# Searching among crystals that contain aluminium for a prescribed volume per atom

This section follows a search among 12 crystals that contain aluminium for a volume per atom of 24.74 Å³, within 0.50 Å³, in which the candidates are calculated one at a time with r2SCAN+rVV10 in VASP.

The mean atomic mass is already known for every candidate and is listed in the table below.

```
candidate   structure  mean atomic mass (u)
AlGa2SbP2        P3m1                  58.4
Al2Ga2SbN3         Cm                  44.6
CaLaAlO4         I4mm                  38.6
AlGa2As3         P3m1                  65.2
Lu2MgAl       Heusler                 100.3
AlBAs2          P-6m2                  46.9
SrAl2PbO6      P4/mmm                  44.5
Al4GaInN6        P3m1                  31.4
AlOs2Mo       Heusler                 125.8
LuAlGaN3         Imm2                  52.3
AlPd3Bi2I2      I-4m2                 127.3
ScAlN2           R-3m                  25.0
```

In earlier results for crystals that contain aluminium, the mean atomic mass and the volume per atom have mostly risen together, so that a higher mean atomic mass points to a larger volume per atom. This serves as a guide for the search. We begin with CaLaAlO4, for which the calculation gives 11.99 Å³. This is too low, so a crystal with a higher mean atomic mass comes next: Lu2MgAl, whose mean atomic mass is 100.3 u. It gives 22.84 Å³. To raise the result, a crystal with a higher mean atomic mass is chosen, namely AlOs2Mo at 125.8 u, and it yields 14.25 Å³. That AlOs2Mo moves the result away from the target runs against the rule of thumb and indicates that more than the mean atomic mass is involved. The search continues from here. Being too low, this points towards a higher mean atomic mass. The candidate AlPd3Bi2I2, with a mean atomic mass of 127.3 u, gives 25.01 Å³. This meets the target 24.74 Å³ within the tolerance, and the search among the crystals concludes after four runs.